The aim is to find the biaxial strain in the (0001) plane that gives Pt3Ru5 (P-6m2) a density of 15.81 g/cm³, within 0.03 g/cm³. This is worked out with a series of calculations using r2SCAN in VASP 6.6.1. Results can be obtained for 0, +0.8, +1.6 and +2.4 % and nothing in between.

At 0 %, the first calculation comes out at 15.87 g/cm³.

The value so far is too high. Since stretching a crystal usually lowers its density, the next setting to try is +0.8 %, which gives 15.72 g/cm³. The target of 15.81 g/cm³ turns out to lie in a gap between two neighbouring settings, 0 % and +0.8 %. Neither result is within the tolerance, so no setting qualifies. The closer one is 0 %, with 15.87 g/cm³, and a straight-line estimate between them places the target at about +0.32 %.